## Selecting a crystal from crystals of space group P-31m by its volume per atom

Among 12 crystals of space group P-31m, I look for one whose volume per atom is 11.1 Å³ within 0.8 Å³. Each candidate gets its own PBE calculation in VASP 6.6.1. The mean atomic mass of all candidates is known beforehand. It is given in the following table.

| candidate | mean atomic mass (u) |
|---|---|
| Al6O | 25.41 |
| Hf2SnTe6 | 137.92 |
| Bi6O | 181.41 |
| MnB6 | 17.11 |
| Ga3Se | 72.03 |
| Mg3BeS | 22.80 |
| In6O | 100.70 |
| Be6S | 12.30 |
| Mg5NiS6 | 31.05 |
| PC5 | 15.17 |
| NiH3 | 15.43 |
| GeSn6 | 112.13 |

In earlier results for crystals of space group P-31m, the volume per atom was mostly larger when the mean atomic mass was higher. This guides the search. I start with GeSn6, which gives 28.6 Å³. The result is above the target. Next is Be6S, with a lower mean atomic mass of 12.30 u, which gives 10.4 Å³. This is the crystal I was looking for, so the search ends here.